The biaxial strain in the (001) plane at which Sn2P2O7 (P2_1/c) attains a given band gap

For Sn2P2O7 (P2_1/c), the aim is a band gap of 3.27 eV, within 0.01 eV, by adjusting the biaxial strain in the (001) plane. Each run is calculated with PBEsol in VASP. Runs could be performed at -1.5, 0, +1.5 and +3 % and at no other settings.

A first calculation at 0 % gives 3.19 eV. The value falls short of the target, and the way to go is not yet known. A run at −1.5 % gives 3.12 eV. A straight line through the last two runs reaches the target at about +1.7 %. The nearest available setting, +1.5 %, gives 3.27 eV. With this value inside the tolerance, no further runs are needed.